Calculations with SevenNet-0 in SevenNet serve to determine the pressure at which LiBr (rock salt) reaches a volume per atom of 20.42 Å³, within 0.09 Å³. Calculations can be carried out only at the following settings: 0, 0.5, 1 and 1.5 GPa.

A first run at 0 GPa yields 21.15 Å³.

It is known that pressure lowers the volume per atom. With the current value too high, the search moves to 0.5 GPa, and the run returns 20.61 Å³.

A run further on, at 1 GPa, follows because the last step went the right way but stopped short. It gives 20.15 Å³.

Results for the neighbouring settings 0.5 GPa and 1 GPa lie on either side of the target of 20.42 Å³, and both miss the tolerance. Closest is 0.5 GPa, which gives 20.61 Å³. A linear estimate between the two puts the target at about 0.71 GPa.